## Tuning the density of K2NaAlF6 (Fm-3m) by biaxial strain in the (111) plane

Goal: find the biaxial strain in the (111) plane at which K2NaAlF6 (Fm-3m) has a density of 3.106 g/cm³, within 0.004 g/cm³. We use PET-MAD-S 1.6 calculations in UPET. Values are available at -2.25, -1.5, -0.75 and 0 %. Other settings have no entries.

The search begins at 0 %, with a result of 3.048 g/cm³. The last value was too low. It is known that stretching a crystal usually lowers its density. The next run therefore uses -0.75 %, and the result is 3.077 g/cm³.

By a straight line through the last two points, the target lies at about -1.50 %. Nearest setting: -1.5 %. Result: 3.105 g/cm³. This matches the target of 3.106 g/cm³ within the tolerance. The search stops after three runs.